The question is which biaxial strain in the (0001) plane brings the band gap of Be3CS (P3m1) to 1.466 eV within 0.020 eV. I calculate this with LDA in Elk. The crystal structures had been relaxed with PBE+D3(BJ) before these calculations. Only the settings -3.6, -2.4, -1.2 and 0 % can be calculated here.

The run at −1.2 % comes first and gives 1.400 eV. The result lies below the target, but the direction is not yet clear from one run, so I try −2.4 %. That gives 1.288 eV.

A straight line through the last two runs reaches the target at about −0.5 %. The nearest available setting is 0 %, which gives 1.467 eV. That is close enough to the target of 1.466 eV, and the search ends here.